Among 11 crystals that contain arsenic, one with a density of 2.420 g/cm³ (tolerance 0.050 g/cm³) is sought. Each candidate is calculated in turn with GFN1-xTB in tblite 0.8.0.

Known mean atomic mass of each candidate:

```
candidate	structure	mean atomic mass (u)
InB7As3P5	Cm	35.63
AlGa2InAs4	P3m1	72.62
Al2Ga2SbAs2P	Aem2	62.00
Al8AsP7	R3m	31.72
In3TlAs3P	Amm2	100.57
Al2In2As3P	R3m	67.42
Al2Ga2SbAsP2	P-4	56.51
In3As2P	Imm2	87.55
AlIn2As2P5	R3m	56.13
B5As4P	R3m	38.47
Al3In2As2P3	R3m	55.34
```

For crystals that contain arsenic, earlier results link a higher mean atomic mass mostly to a higher density. The next candidate is picked accordingly.

For InB7As3P5, tried first, the density comes out at 4.278 g/cm³. The result is too high. Al8AsP7, with the lower mean atomic mass of 31.72 u, follows and gives 2.452 g/cm³. So this crystal is the one sought.